We ask at which biaxial strain in the (001) plane the mean nearest-neighbour distance of HfNbO4 (P-4m2) reaches 2.041 Å, within 0.002 Å, and answer this with calculations using PET-MAD-S 1.6 in UPET 0.3.1. Only the settings -2, -1, 0, +1 and +2 % enter the calculations, so the answer must come from among them.

At +1 %, the first calculation yields 2.060 Å.

The search now has a value that is too high. Because stretching a crystal usually moves its atoms apart, it turns to -1 %, and this run produces 2.041 Å.

The value now falls within the tolerance, which ends the search after two runs.